## Finding the strain along [1-100] under uniaxial stress at which NaNbN2 (R-3m) reaches a given mean nearest-neighbour distance

In this exercise we look for the strain along [1-100] under uniaxial stress at which NaNbN2 (R-3m) has a mean nearest-neighbour distance of 2.2134 Å, within 0.0020 Å. The calculations are done with optB88-vdW in SIESTA 5.4.2. We are restricted to the settings -1, 0, +1 and +2 %, and no other runs can be performed.

At 0 %, the starting point, the result is 2.2197 Å.

So far the value is too high. Since stretching a crystal usually moves its atoms apart, the next setting should lie on the side that corrects this, and we therefore try -1 %, which gives 2.2086 Å.

Both neighbouring settings, -1 % and 0 %, miss the target of 2.2134 Å, one from each side, and neither comes within the tolerance. We therefore take the closer, -1 %, with 2.2086 Å. A linear estimate between the two results suggests that the target would be met at about -0.6 %, a setting not among those available.